Using PBE in the unnamed plane-wave code, we search for the pressure at which the static permittivity of MgZnO2 (P3m1) equals 7.6 to within 0.1. Here the choice is limited: a run can be performed at 0, 5, 10 and 15 GPa, and at no other setting.

The first run, at 10 GPa, gives 7.2.

We are below the target and need a second point to see which way to go. At 15 GPa the calculation gives 6.9.

If we draw a straight line through the last two results, it meets the target at roughly 3.3 GPa. We therefore run at 5 GPa, the closest setting available, and obtain 7.5.

This meets the target of 7.6 within the tolerance, which brings the search to an end.